**Step by step: reaching a chosen mean nearest-neighbour distance in LiMnO2 (Pmmn) by changing the biaxial strain in the (010) plane**

We want to find the biaxial strain in the (010) plane at which LiMnO2 (Pmmn) has a mean nearest-neighbour distance of 1.9569 Å, allowing 0.0010 Å either way. Each run is a calculation with r2SCAN in VASP 6.6.1. Runs are available at 0, +0.5, +1 and +1.5 % and at no other settings.

Our starting point is 0 %, which gives 1.9437 Å. The value so far is too low. We know that stretching a crystal usually moves its atoms apart, so the next setting to try is +0.5 %. It gives 1.9506 Å.

The straight line through our last two points crosses the target near +0.96 %. Running at +1 %, the closest setting, gives 1.9576 Å. This result is close enough to the target, so the search stops after three runs.